For Bi2TeSe2 (R-3m), the share of Se replaced by S is varied until the density comes to 7.205 g/cm³, within 0.030 g/cm³. The calculations use rVV10 in the unnamed plane-wave code. The choice of setting is restricted to 0, 25, 50, 75 and 100 %.

The search begins at 100 %, which gives 6.802 g/cm³.

Too low at the extreme setting, so the next run moves inward. At 75 % the result is 6.934 g/cm³.

From the last two runs, a linear estimate gives roughly 24 %. The closest setting that can be used is 25 %. It yields 7.190 g/cm³.

This is within the tolerance, and the search ends after three runs.